Question: what biaxial strain in the (001) plane gives AlIn5N6 (P-4m2) a mean nearest-neighbour distance of 2.096 Å, within 0.001 Å? Runs at several settings with LDA in SIESTA answer it. The available settings are 0, +0.75, +1.5 and +2.25 %. Runs at other values are not possible.

Run 1 is at 0 %. It gives 2.092 Å. The value so far is too low. Since stretching a crystal usually moves its atoms apart, the next setting should lie on the side that corrects this, so the next run uses +0.75 %. It gives 2.096 Å. That is close enough to the target 2.096 Å, and the search ends after two runs.